**Tuning the minimum direct gap of Ba3ZrSn2O9 (P4/mmm) by pressure**

At what pressure is the minimum direct gap of Ba3ZrSn2O9 (P4/mmm) equal to 3.612 eV, within 0.030 eV? HSE06@PBE calculations in GPAW give the answer. The crystal structures were relaxed beforehand with PBEsol. The search is limited to 0, 2, 4, 6 and 8 GPa, as runs at other settings are not possible.

At 0 GPa the result is 3.455 eV. Starting at the extreme setting left a value that is too low. Every remaining setting lies on one side. The next run uses 4 GPa and gives 3.742 eV. A straight line through the last two runs reaches the target at about 2.2 GPa. The nearest available setting is 2 GPa, which gives 3.603 eV. That result is close enough to 3.612 eV. The search stops after three runs.